Biaxial strain in the (0001) plane as a means to set the volume per atom of LiCl (wurtzite)

For LiCl (wurtzite), the volume per atom is to reach 19.64 Å³, within 0.02 Å³. The biaxial strain in the (0001) plane needed for this is found with PBEsol calculations in Quantum ESPRESSO. The calculations cover only the settings -2.4, -1.6, -0.8 and 0 %.

At 0 %, the first run gives 20.10 Å³. The result so far is too high. Since stretching a crystal usually gives it more volume, the next setting is −0.8 %. It gives 19.96 Å³. By a linear estimate from the last two runs, the target lies at about −2.63 %. The next run is at −2.4 %, the closest setting. It gives 19.64 Å³. That is within the tolerance, so no further run is needed.